Tuning the mean nearest-neighbour distance of Si4Ge (R-3m) by shear strain between [11-20] and [1-100]

The study seeks the shear strain between [11-20] and [1-100] at which Si4Ge (R-3m) has a mean nearest-neighbour distance of 2.351 Å, within 0.001 Å. We run Tersoff in LAMMPS to find it. Runs are available at 0, +1.8, +3.6 and +5.4 % and at no other setting.

We start at 0 % and obtain 2.360 Å. With the first run at an end setting already too high, the search continues in the one direction left open. It tries +3.6 % and obtains 2.355 Å.

From the last two runs, a linear estimate puts the target at about +6.5 %. The run at +5.4 %, the nearest available setting, returns 2.351 Å. That meets the target of 2.351 Å within the tolerance, and the search stops after three runs.